### Working out the biaxial strain in the (0001) plane needed for a given volume per atom in Mn2CoNiGe2 (P-6m2)

What we set out to find was the biaxial strain in the (0001) plane that brought the volume per atom of Mn2CoNiGe2 (P-6m2) to 11.78 Å³ within 0.01 Å³, using PBEsol calculations in VASP. Only the settings -1.5, -1, -0.5 and 0 % are admissible for the calculations.

The first run, at 0 %, gave 11.86 Å³. At this point the value was too high. We knew that stretching a crystal usually gives it more volume, so we moved to -0.5 %, which gave 11.78 Å³. So we had hit the target within the tolerance and stopped.